Which of 11 crystals that contain zinc has a band gap of 2.046 eV, to within 0.090 eV? The band gap is obtained candidate by candidate from PBEsol calculations in Quantum ESPRESSO.

The following table gives the known mean atomic mass of every candidate.

| candidate | structure | mean atomic mass (u) |
|---|---|---|
| Li2ZnGeO4 | C2/m | 26.99 |
| ZnS | zinc blende | 48.72 |
| LiNbZnO4 | P4_122 | 32.75 |
| Mg5Zn2O7 | Immm | 26.02 |
| ZnBeTeSe | R3m | 70.24 |
| Mg3Zn2S5 | Immm | 36.40 |
| ZnTe | rock salt | 96.49 |
| Zn3Cd3SnSe7 | R3m | 86.06 |
| ZnCr2O4 | I4_1/amd | 33.34 |
| Na4ZnCdS4 | I222 | 39.80 |
| NaZnHI2 | Pmmm | 68.64 |

Earlier calculations on crystals that contain zinc indicate that mean atomic mass and band gap mostly move in opposite directions: a higher mean atomic mass usually accompanies a smaller band gap. The candidates are chosen accordingly.

Zn3Cd3SnSe7 is taken first and gives 0.523 eV. This is too low, so a crystal with a lower mean atomic mass is taken next: ZnS, whose mean atomic mass is 48.72 u. It gives 2.095 eV. The result matches the target of 2.046 eV within the tolerance, so this is the crystal that was looked for.